## Finding the biaxial strain in the (001) plane that gives SiC (Amm2) a chosen density

The goal is to find the biaxial strain in the (001) plane that gives SiC (Amm2) a density of 2.815 g/cm³, within 0.006 g/cm³. Calculations with non-SCC DFTB in DFTB+ are used for this. We were limited to runs at 0, +1, +2 and +3 %.

I started at 0 %. This gives 2.939 g/cm³.

So far the result is too high. Since stretching a crystal usually lowers its density, the next setting should be +1 %. The run with +1 % gives 2.899 g/cm³.

Following a straight line through the last two points, the target lies near +3.1 %. The next run is therefore at +3 %. It gives 2.818 g/cm³.

The target of 2.815 g/cm³ is met within the tolerance. The search took three runs.